### Determination of the biaxial strain in the (001) plane at which Mg2VInO6 (Cc) reaches a specified density

The following runs, performed with PBE in VASP, seek the biaxial strain in the (001) plane that brings the density of Mg2VInO6 (Cc) to 4.13 g/cm³, with a tolerance of 0.01 g/cm³. Calculations are available only at the following settings: 0, +1, +2 and +3 %.

Starting at 0 %, the value obtained is 4.18 g/cm³. So far the result is too high. It is known that stretching a crystal usually lowers its density. The search therefore moves to +2 %, which yields 4.10 g/cm³. A linear estimate based on the last two results places the target near +1.2 %. The closest setting that can be used is +1 %, and it yields 4.14 g/cm³. The result is within the tolerance, so no further run is needed. In total, three runs were made.